# Finding the share of Ni replaced by Fe at which CoNi (WC type) has the desired density

For CoNi (WC type), the share of Ni replaced by Fe is sought at which the density equals 8.71 g/cm³ to within 0.03 g/cm³. The calculations use SevenNet-l3i5 in SevenNet. Calculations are possible at 0, 25, 50 and 75 % and at no other settings.

At 25 %, the first calculation yields 8.93 g/cm³. The value is too high, but a single run does not indicate the direction. A second run at 0 % gives 9.08 g/cm³. Drawing a straight line through the last two results places the target at about 62 %. The run is made at 50 %, the nearest setting, and gives 8.73 g/cm³. This is within the tolerance, and the search ends here.

A summary of the runs, in the sequence in which they were made, is given below.

\begin{tabular}{lr}
\hline
share replaced (\%) & density (g/cm³) \\
\hline
25 & 8.93 \\
0 & 9.08 \\
50 & 8.73 \\
\hline
\end{tabular}